# Selecting among crystals that contain nitrogen by density

The search covers 10 crystals that contain nitrogen for a density of 8.1 g/cm³ ± 0.4 g/cm³. Each candidate is calculated separately with PBE in the unnamed code. Mean atomic mass is already known for each candidate:

| candidate | structure | mean atomic mass (u) |
|---|---|---|
| AlGaAsN | P3m1 | 46.4 |
| Al2GaBN4 | Pm | 23.8 |
| YSc2In3N6 | Cm | 50.6 |
| Sc2AlN3 | P-3m1 | 26.5 |
| W6MoN7 | Cm | 92.6 |
| VNCl | Cmmm | 33.5 |
| AlN | wurtzite | 20.5 |
| WN | wurtzite | 98.9 |
| ZrSi5N8 | Pm | 24.6 |
| TaWMoN3 | R3 | 83.8 |

In earlier results for crystals that contain nitrogen, the mean atomic mass and the density mostly rise together. A candidate with a higher mean atomic mass is therefore expected to have a higher density.

Sc2AlN3 is calculated first and gives 4.2 g/cm³. The result is below target. Next is YSc2In3N6, with a higher mean atomic mass of 50.6 u, giving 6.6 g/cm³. The value is too low. TaWMoN3, whose mean atomic mass is higher at 83.8 u, gives 13.3 g/cm³. The search rule, applied to the data collected, narrows the required mean atomic mass to between 50.6 u and 83.8 u. None of the candidates still untested lies inside these limits. YSc2In3N6 came closest, with 6.6 g/cm³. The search is therefore stopped without a crystal that meets the target of 8.1 g/cm³.